At which biaxial strain in the (0001) plane does the density of TiSn3Se4S4 (P3m1) reach 5.161 g/cm³, within 0.009 g/cm³? I answer this with PBE+D3(BJ) calculations in VASP 6.6.1. I can give results for -1.5, -0.75, 0, +0.75 and +1.5 % only, since these are the settings at which runs are possible.

Starting at 0 %, I get 5.066 g/cm³. The last result was too low. Since stretching a crystal usually lowers its density, the target lies toward -1.5 %, and that run gave 5.165 g/cm³. It meets the target of 5.161 g/cm³ within the tolerance, so I made no further runs. Between the runs, interpolation gives about -1.439 % for exactly 5.161 g/cm³.